Matching a target substitution energy within point defects in crystals that contain ruthenium

Goal: among 8 point defects in crystals that contain ruthenium, find one whose substitution energy is 0.4 eV, allowing 0.1 eV either way. We run PBEsol in Quantum ESPRESSO for one candidate at a time.

From previous calculations, we already know the change in volume per atom of every candidate. They are listed below.

| candidate | crystal structure | defect | change in volume (%) |
|---|---|---|---|
| Sr2TiRuO6 | P4/mmm | N-doped, cell of 40 atoms | 0.1 |
| TaNbRu6 | P4/mmm | Ir-doped, cell of 32 atoms | 0.1 |
| Ta3Ru | P4/mmm | Au-doped, cell of 32 atoms | 0.8 |
| AlRu | R-3m | Sn-doped, −1.5% biaxial strain in the (111) plane, cell of 32 atoms | 0.9 |
| Ru | hcp | Mg-doped, cell of 36 atoms | 0.5 |
| TaAlRu2 | P4/mmm | Pt-doped, cell of 32 atoms | 0.3 |
| Al3Ru2 | I4/mmm | Ge-doped, cell of 25 atoms | 0.0 |
| Al4CoNiRu2 | R-3m | Mo-doped, cell of 32 atoms | 1.0 |

Earlier results for point defects in crystals that contain ruthenium show that those with a larger change in volume per atom mostly have a higher substitution energy. We use that to pick the next candidate.

1. Starting with Ir-doped TaNbRu6, we get -0.8 eV.
2. To bring the value up, we choose a crystal with a larger change in volume per atom, namely Au-doped Ta3Ru (0.8 %). The result is 1.5 eV.
3. A straight line through the last two results puts the target at a change in volume per atom of about 0.5 %. Of the candidates left, Mg-doped Ru comes nearest (0.5 %), and it gives 0.9 eV.
4. From the last two results, a straight line suggests a change in volume per atom of about 0.2 %. Among the remaining crystals, Pt-doped TaAlRu2 with 0.3 % is closest. It gives 0.4 eV.

This is close enough to the target of 0.4 eV, so the search ends with this crystal after four runs.